We seek the strain along [111] under uniaxial stress that brings the uniaxial stress of AlAs (zinc blende) to -0.6 GPa. The tolerance is 0.1 GPa. Calculations use PET-OMat-S in UPET 0.3.1. Calculations are available only at -1, -0.5, +0.5 and +1 %.

A first run at +1 % yields 1.2 GPa.

The current result is too high. It is known that more stretching needs more tensile stress. The search therefore moves to -0.5 %, which gives -0.6 GPa.

The result lies within the tolerance. The search ends after two runs.